Crystals that contain yttrium with a chosen band gap

The aim is to find, among 10 crystals that contain yttrium, a crystal whose band gap is 6.8 eV, to within 0.2 eV. Candidates are calculated one after the other using HSE06@PBE in GPAW. All calculations start from structures that had already been relaxed with PBEsol.

For every candidate, the mean atomic mass is known in advance. Here it is:

```
candidate          mean atomic mass (u)
YCl3 (P6_3/m)                      48.8
Y3Al2GaN6 (P3m1)                   39.5
YAl3O6 (R3)                        26.6
Sr2YTaO6 (I4/m)                    54.1
RbYMg4Sb4 (P2/m)                   75.9
Y2O3 (R-3c)                        45.2
YAlS3 (Imma)                       42.4
Y8Te3SO8 (P4/mmm)                  62.7
LaYSe3 (P3m1)                      92.9
KY3TeSeS3 (P-6)                    67.6
```

As a guide, earlier results show that crystals that contain yttrium with a higher mean atomic mass mostly have a smaller band gap.

1. The first crystal calculated is Y8Te3SO8. Its band gap is 1.7 eV.
2. The value falls short, so the search turns to YAl3O6, whose mean atomic mass is lower at 26.6 u. Its result is 6.9 eV.

The answer is YAl3O6, at 6.9 eV. It took two runs to get there.